It is to be determined at which biaxial strain in the (010) plane the density of Al3GaCd2S8 (C2) reaches 3.32 g/cm³, within 0.01 g/cm³. This is answered by calculations with PET-OMAD-S in UPET. Only the settings 0, +1.5, +3 and +4.5 % are available for runs.

The search is started at 0 %, where 3.39 g/cm³ is found. The value obtained so far is too high. Since stretching a crystal usually lowers its density, the next run is made with +1.5 %, which gives 3.35 g/cm³.

A straight line through the last two runs reaches the target at about +2.6 %. The nearest available setting, +3 %, is used next and gives 3.32 g/cm³. This is within the tolerance around the target of 3.32 g/cm³, and the search is ended after three runs.

For reference, all runs are tabulated below in order of execution.

| strain (%) | density (g/cm³) |
|---|---|
| 0 | 3.39 |
| 1.5 | 3.35 |
| 3 | 3.32 |